Selecting among sheets that contain oxygen a crystal with a chosen effective hole mass

The task is to find, among 14 sheets that contain oxygen, a crystal whose effective hole mass is 1.074 mₑ, allowing a deviation of 0.100 mₑ. We calculate the candidates one after another with rev-vdW-DF2 in VASP.

Before we begin, it is helpful to see the band gap of each candidate. The values in the table come from earlier calculations.

```
candidate           form  band gap (eV)
As3H5O10    single layer           3.30
LiSbO2          3 layers           0.99
NiH2O2          2 layers           0.83
V2Sn3O8         2 layers           2.10
SnPbO2      single layer           2.42
HfSnO3      single layer           3.54
SnO2        single layer           2.58
CdMoTeO6        2 layers           3.04
PdSeO3          2 layers           1.01
Hg2MoO4         2 layers           1.99
WMo3O12     single layer           1.12
MgH2O2      single layer           3.03
Cr3InCl4O4      2 layers           0.72
GeO             5 layers           1.20
```

Earlier results for sheets that contain oxygen show that those with a larger band gap mostly have a larger effective hole mass. We use this trend to guide our choice. A first calculation is made for As3H5O10. The result is 4.026 mₑ. Since the value is too high, the next candidate should have a smaller band gap. We take GeO (1.20 eV) and find 1.260 mₑ. A linear estimate from the last two results suggests a band gap of roughly 1.06 eV. Among those left, PdSeO3 is the nearest, at 1.01 eV. Its result is 1.831 mₑ. Against our expectation, PdSeO3 takes us further from the target. Evidently the band gap does not determine the result on its own. Since the value is too high, the next candidate should have a smaller band gap. We take Cr3InCl4O4 (0.72 eV) and find 0.836 mₑ. The last two results define a straight line, which reaches the target at a band gap of approximately 0.79 eV. The remaining candidate nearest to this is NiH2O2, with 0.83 eV, and it gives 1.124 mₑ. This crystal meets the target within the tolerance, which concludes the search.